## The density as a search criterion across crystals that contain silver

Target: a density of 11.318 g/cm³, within 0.300 g/cm³. Candidates: 11 crystals that contain silver. Method: PBE in GPAW, one candidate per run. Below, each candidate appears with its known mean atomic mass.

```
candidate      structure  mean atomic mass (u)
NbVAg2O6              R3                    46
Na2AgSb             Cmcm                    69
LaMg2Ag          Heusler                    74
TaAgIr2          Heusler                   168
Li2Cd4AgAu           R3m                    96
Ag3W              I4/mmm                   127
Al3NiAgIr           P4mm                    73
CuAgAuSn           F-43m                   122
Ag2GePbS4           C2/m                    78
AlCu2Ag            P-6m2                    65
InAgSn      half-Heusler                   114
```

The choice follows a trend from earlier results for crystals that contain silver: where the mean atomic mass is higher, the density is mostly higher. A first calculation, for LaMg2Ag, gives 5.085 g/cm³. Since the value is too low, we try Ag3W. Its mean atomic mass of 127 u is higher. The result is 12.394 g/cm³. A straight line through the last two results puts the target at a mean atomic mass of about 119 u. Of the remaining candidates, CuAgAuSn comes nearest, at 122 u. It gives 11.136 g/cm³. This crystal is the one sought, and the search stops.